The task: find the biaxial strain in the (0001) plane at which the minimum direct gap of AlH3 (R-3c) comes to 2.414 eV, within 0.008 eV. The runs use PW91 in FLEUR. Each crystal structure was first relaxed with PBE, then used in these calculations. The choice of settings is fixed. Calculations can be done at -2.4, -1.6, -0.8 and 0 %, and at no other values.

First try: 0 %. This gives 2.252 eV. The first run used the setting at one end of the range. Its result was too low. Only settings on one side remain, so −0.8 % comes next. It gives 2.317 eV. The change helped, but the target is not reached yet. Next is −1.6 %, further along. It gives 2.375 eV. A straight line through the last two runs reaches the target near −2.14 %. The closest available setting is −2.4 %. It gives 2.416 eV. This is within the tolerance. The search ends.